**Determination of the biaxial strain in the (001) plane that sets the density of RbW2O6 (Fd-3m)**

Question: at which biaxial strain in the (001) plane does the density of RbW2O6 (Fd-3m) reach 6.480 g/cm³, within 0.010 g/cm³? Calculations with PET-OMAD-S in UPET are used to answer it. For this search, runs are limited to -1.6, -0.8, 0, +0.8 and +1.6 %.

The first run, at 0 %, gives 6.619 g/cm³. The current value is too high. Since stretching a crystal usually lowers its density, the next run moves to +0.8 %, which gives 6.551 g/cm³. A straight line through the last two runs reaches the target at about +1.64 %. The nearest available setting is +1.6 %, which gives 6.486 g/cm³. This is within the tolerance of the target, and the search stops after three runs.

All runs are collected in the following table in chronological order.

| strain (%) | density (g/cm³) |
|---|---|
| 0 | 6.619 |
| 0.8 | 6.551 |
| 1.6 | 6.486 |